**Tuning the maximum atomic spin moment of CoIrRu (P3m1) by pressure**

We seek the pressure for which the maximum atomic spin moment of CoIrRu (P3m1) equals 1.285 μB within 0.008 μB. The calculations are done with PBEsol using the unnamed code. The set of possible settings was limited to 0, 3, 6 and 12 GPa.

A first calculation at 0 GPa returns 1.340 μB.
Since the first setting lies at one end of the range, a result that is too high leaves only one side open. The search moves to 3 GPa. This run gives 1.302 μB.
The target has not yet been reached in this direction. We go on to 6 GPa. The result is 1.263 μB.
The settings 3 GPa and 6 GPa are neighbours, and their results bracket the target of 1.285 μB. Both results miss the tolerance. The closest result, 1.302 μB, comes from 3 GPa. Interpolating linearly between the two gives an estimate of about 4.3 GPa.